This memo records a search for the biaxial strain in the (001) plane at which Ga4As3P (Amm2) has a density of 4.72 g/cm³, within 0.02 g/cm³, using PET-OMat-S in UPET. Calculations can be carried out for -3, -1.5, 0, +1.5 and +3 % only, and at no other setting.

Run 1 at 0 %: 4.81 g/cm³.

Status: too high. Because stretching a crystal usually lowers its density, the search moves to +3 %, which yields 4.66 g/cm³.

The last two runs, joined by a straight line, give an estimate of about +1.8 %. The next run is at +1.5 %, the nearest setting available, and gives 4.73 g/cm³.

The target of 4.72 g/cm³ is met within tolerance, and the search stops here.